Which of the crystals that contain oxygen has the wanted band gap

Here the candidates are 14 crystals that contain oxygen, and the target is a band gap of 8.180 eV within 0.200 eV. We compute it with HSE06+D3(BJ) in VASP 6.6.1 for one crystal at a time. The structures used here were not relaxed with the same method: they had been relaxed with r2SCAN beforehand.

As a guide we use the mean atomic mass, known for all candidates and listed below.

<table>
<tr><th>candidate</th><th>mean atomic mass (u)</th></tr>
<tr><td>GaInO3 (P6_3/mmc)</td><td>46.5</td></tr>
<tr><td>ZnCdO2 (Cm)</td><td>52.4</td></tr>
<tr><td>Na2BiSbO6 (R3)</td><td>47.3</td></tr>
<tr><td>Zn3CdO4 (Pm)</td><td>46.6</td></tr>
<tr><td>ZnSnO3 (R32)</td><td>46.4</td></tr>
<tr><td>SiGe3O8 (Cmmm)</td><td>31.2</td></tr>
<tr><td>CdO (zinc blende)</td><td>64.2</td></tr>
<tr><td>Na4SeSO8 (F222)</td><td>23.6</td></tr>
<tr><td>SrSiO3 (cubic perovskite)</td><td>32.7</td></tr>
<tr><td>CdSnO3 (R32)</td><td>55.8</td></tr>
<tr><td>Ag3PO4 (Pnma)</td><td>52.3</td></tr>
<tr><td>CaSO4 (Cmcm)</td><td>22.7</td></tr>
<tr><td>SiGe3O8 (Immm)</td><td>31.2</td></tr>
<tr><td>CuSnO3 (R32)</td><td>46.1</td></tr>
</table>

What we know from crystals that contain oxygen is that a higher mean atomic mass tends to come with a smaller band gap. The choice of candidates follows from this. Starting with CdSnO3, we find a band gap of 2.061 eV. With the value too low, the next choice is Na4SeSO8, which has a lower mean atomic mass of 23.6 u and gives 5.917 eV. As the value falls short of the target, the next candidate is chosen with a lower mean atomic mass. This is CaSO4 (22.7 u), which yields 8.122 eV. The search ends here, since this is the crystal we wanted.